The aim was to find which of 10 films with (10-11) faces had a surface energy of 0.154 J/m², within 0.030 J/m². The surface energy was calculated with SevenNet-0 in SevenNet 0.13.0 for one candidate at a time. The following table records the mean nearest-neighbour distance of the candidates, taken from calculations made earlier.

| candidate | crystal structure | film | mean nearest-neighbour distance (Å) |
|---|---|---|---|
| Al2O3(10-11) | R-3c | 4.0 Å | 1.74 |
| BaCd2P2(10-11) | P-3m1 | 10.3 Å | 2.76 |
| CaMg2Sb2(10-11) | P-3m1 | 7.1 Å | 2.86 |
| Al3Cu2(10-11) | R-3m | 7.3 Å | 2.50 |
| Gd2SeO2(10-11) | P-3m1 | 9.0 Å | 2.35 |
| LaAl2Pb2(10-11) | P-3m1 | 3.6 Å | 2.91 |
| In2O3(10-11) | R-3c | 6.9 Å | 2.13 |
| IrTe2(10-11) | CdI2 type | 8.6 Å | 2.63 |
| Bi(10-11) | R-3m | 7.5 Å | 3.07 |
| LaCu2(10-11) | P6/mmm | 13.2 Å | 2.66 |

For films with (10-11) faces, previous results indicated that the mean nearest-neighbour distance and the surface energy mostly moved in opposite directions, those with a larger mean nearest-neighbour distance having a lower surface energy. This informed the selection.

The search began with LaAl2Pb2(10-11), which gave a surface energy of 0.590 J/m². As the value exceeded the target, the next candidate was Bi(10-11), whose mean nearest-neighbour distance was larger at 3.07 Å. The result was 0.174 J/m². This result identified the crystal that had been sought, after two runs.